So here's the problem: for ZnTe (zinc blende), what shear strain between [001] and [110] gives a band gap of 2.070 eV, to within 0.009 eV? We'll work it out with HSE06 calculations in the unnamed code. Before these calculations, the crystal structures had already been relaxed with r2SCAN. Runs exist for 0, +1.5, +3 and +4.5 %. Those are the only settings we can pick from.

The first run, at 0 %, gives 2.246 eV. So the opening run was at the edge of the range, and it gave too high a value. There is no room to go further out, which means every remaining candidate is on one side. We take +3 % next and get 2.137 eV. If we draw a straight line through the last two runs, it reaches the target at about +4.8 %. The nearest setting we can use is +4.5 %, and that gives 2.074 eV. Since this is within the tolerance of the target value, there is no need for another run.